Target: a band gap of 0.923 eV for SnSeS (P3m1), within 0.030 eV. The number of layers is varied, and each run is calculated with r2SCAN+D3(BJ) in GPAW. The underlying structures come from a prior relaxation with PBE+D3(BJ). The available settings are limited to 1, 2, 3 and 4 layers.

The first run, at 1 layer, gives 1.222 eV. With the value of the first run too high at the extreme setting, the search can proceed in one direction only. It continues with 2 layers, giving 1.100 eV. The step was too small. Going further, to 3 layers, gives 0.908 eV. This is within tolerance of the target, 0.923 eV, and the search ends after three runs.